We want the share of Se replaced by S that brings the lattice parameter a of Mg5TeSe4 (I4/m) to 8.63 Å, allowing 0.02 Å either way. Calculations with r2SCAN in VASP settle this. Calculations are only available at the following settings: 0, 25, 50, 75 and 100 %.

The first run, at 75 %, gives 8.54 Å.

The value is too low. With a single run we cannot yet tell the direction, so the next run is at 50 %, which gives 8.63 Å. That is within the tolerance, so the search stops here.